At what biaxial strain in the (0001) plane does the band gap of MoSe2 (R3m) come to 1.27 eV, within 0.01 eV? To find out, calculations were run with GLLB-SC in GPAW. The crystal structures were relaxed beforehand with a different method, PBE+D3(BJ). Calculations are available only at the settings -3, -2, -1 and 0 %.

At 0 %, the first calculation yields 1.18 eV.

The result of the first run, made at an end of the range, is too low. Only settings on one side are left, and -2 % comes next, giving 1.27 eV.

This meets the target of 1.27 eV within the tolerance, and the search concludes after two runs.